# Screening crystals that contain lithium for a target Debye temperature

To find which of 12 crystals that contain lithium reaches a Debye temperature of 159.69 K within 20.00 K, candidates are calculated in turn with PBE in SIESTA. Previous calculations supply the mean nearest-neighbour distance of all candidates, as shown in the table below.

| candidate | mean nearest-neighbour distance (Å) |
|---|---|
| LiCl (rock salt) | 2.59 |
| Li2SnN2 (P-3m1) | 2.13 |
| Li6SeC (P-6m2) | 2.21 |
| NaLiNb2O4 (P-3m1) | 2.18 |
| Li2LaAl (Heusler) | 3.04 |
| LiMgPtSn (F-43m) | 2.82 |
| LiPb (CsCl type) | 3.11 |
| LiCoO2 (R-3m) | 1.98 |
| Li3AuBr4 (I4/mmm) | 2.77 |
| Li2AsPSe4 (P1) | 2.46 |
| Li2Cu2AgCl5 (C2/m) | 2.38 |
| Li2MgBi (P4/mmm) | 3.12 |

Previous work on crystals that contain lithium indicates that a larger mean nearest-neighbour distance usually accompanies a lower Debye temperature. This relation helps decide which candidate to try next.

Starting with Li2SnN2, we obtain 618.95 K.

To bring the value down toward the target, we move to a larger mean nearest-neighbour distance with LiPb, whose mean nearest-neighbour distance is 3.11 Å. Its result is 154.50 K.

This crystal meets the requirement, and the search is complete after two runs.